# Target band gap among crystals that contain zinc

This search looked among 12 crystals that contain zinc for one with a band gap of 1.141 eV, within 0.080 eV, calculating one candidate after another with PBEsol in Quantum ESPRESSO 7.5. Values of the mean nearest-neighbour distance from earlier calculations are given below for all candidates.

| candidate | mean nearest-neighbour distance (Å) |
|---|---|
| ZnHF (half-Heusler) | 2.1127 |
| ZnSiN2 (Pna2_1) | 1.8137 |
| MgZnCd2O4 (Cmc2_1) | 2.0230 |
| ZnCdHgSe3 (P3m1) | 2.5432 |
| Zn4TeSe2S (P-42m) | 2.4100 |
| ZnCd2Se2S (Cm) | 2.4839 |
| Zn6AlGa2BN8 (P1) | 1.8017 |
| ZnCd3S4 (Pmm2) | 2.4244 |
| MgZn2CoF8 (P-1) | 2.0028 |
| ZnPbS2 (Pmmn) | 2.5515 |
| Zn3PbS4 (Pm-3m) | 2.6371 |
| ZnCd2S3 (Cmc2_1) | 2.3881 |

Among crystals that contain zinc, earlier results had shown that the band gap was mostly smaller where the mean nearest-neighbour distance was larger. The candidates were picked with this in mind. First, ZnPbS2 was calculated: 0.301 eV. The result was too low. Next came ZnCd2S3, with a smaller mean nearest-neighbour distance of 2.3881 Å, which gave 1.326 eV. From the last two results, a linear estimate placed the target near a mean nearest-neighbour distance of 2.4176 Å. The candidate closest to this, ZnCd3S4 with 2.4244 Å, gave 1.128 eV. This was the crystal that was sought, and the search stopped after three runs.